The question addressed here is the strain along [010] under uniaxial stress needed for the minimum direct gap of HfO2 (Pca2_1) to reach 4.493 eV within 0.006 eV. It is answered by PBEsol calculations run in VASP. Calculations are available only at -1.6, -0.8, 0, +0.8 and +1.6 %.

At +1.6 %, the starting point, the value is 4.605 eV. A value that is too high at the extreme setting of the range leaves only one direction open. The search continued with +0.8 % and obtained 4.584 eV. Moving further in the same direction, to 0 %, gives 4.557 eV. From a linear estimate through the last two points, the target lies at about -1.90 %. The next run therefore uses -1.6 % and gives 4.491 eV. The value falls within the tolerance, which ends the search after four runs.